**Finding the share of Se replaced by S that gives Cu2HgSnSe4 (I-42m) a chosen formation energy**

My aim was to find the share of Se replaced by S for which the formation energy of Cu2HgSnSe4 (I-42m) comes to -0.2653 eV/atom with an accuracy of 0.0040 eV/atom. I did this with PBEsol in GPAW 26.7.0. I could only run the calculations at 0, 25, 50, 75 and 100 %.

For a starting point I chose 25 %. This gave -0.2853 eV/atom. With the value too low and only one point so far, I needed a second run to see the trend. At 75 % I got -0.3269 eV/atom.

A linear estimate from the last two runs put the target at about 1 %. I could not use that value exactly, so I ran 0 % instead and obtained -0.2657 eV/atom. Because this result is within the tolerance of the target, I did not need any further runs.